The task is to find, among 13 crystals of space group C2/m, a crystal whose longitudinal speed of sound is 3.60 km/s, with a tolerance of 0.20 km/s. Each candidate is calculated in turn using r2SCAN in VASP 6.6.1. The table below lists the mean nearest-neighbour distance of each candidate, taken from earlier calculations.

```
candidate  mean nearest-neighbour distance (Å)
K4NiPdAs4                                 2.75
Cs8TeSeS2                                 3.58
MgVO2                                     2.08
SiGe2                                     2.39
AgNbO3                                    1.96
MgVSe2                                    2.69
NbAs2                                     2.61
Pb2SeS                                    3.02
Sc3InN4                                   2.22
GeO2                                      1.89
TaIr5                                     2.73
Sc2C3N6                                   1.40
Si3Sn                                     2.40
```

For crystals of space group C2/m, previous results indicate that the longitudinal speed of sound is mostly lower where the mean nearest-neighbour distance is larger. The search makes use of this when choosing the next crystal.

First, Si3Sn is calculated, giving 6.45 km/s. The result is above the target. We therefore move to a larger mean nearest-neighbour distance and take Pb2SeS (3.02 Å), which gives 3.50 km/s. This crystal is therefore the one we were looking for, and no further candidates need checking.